Searching crystals of space group I422 for one with a wanted transverse speed of sound

Here is how I searched the 9 crystals of space group I422 for one with a transverse speed of sound of 1.16 km/s, to within 0.05 km/s. Each transverse speed of sound was calculated separately with PET-OMat-S in UPET 0.3.1.

For every candidate the mean atomic mass was already available, as the table below shows.

| candidate | mean atomic mass (u) |
|---|---|
| ZnAl4Pd | 46.6 |
| In4NiCu | 96.9 |
| MnFeGe4 | 66.9 |
| HgPdPb4 | 189.3 |
| NiRhPb4 | 165.1 |
| Ta4NiPt | 162.9 |
| In4CuPd | 104.9 |
| PtRhPb4 | 187.8 |
| Ga4CuIr | 89.1 |

Since earlier results for crystals of space group I422 show that a higher mean atomic mass mostly comes with a lower transverse speed of sound, I let this guide the choice. For MnFeGe4, the first one I calculated, the result was 3.04 km/s. That is too high, so next I took a crystal with a higher mean atomic mass: HgPdPb4, whose mean atomic mass is 189.3 u. It gave 1.04 km/s. On a straight line through the previous two points the target falls at a mean atomic mass of about 182.0 u. Taking the nearest candidate left, PtRhPb4 (187.8 u), gave 1.18 km/s. That matches 1.16 km/s, so this crystal is the one the search was after.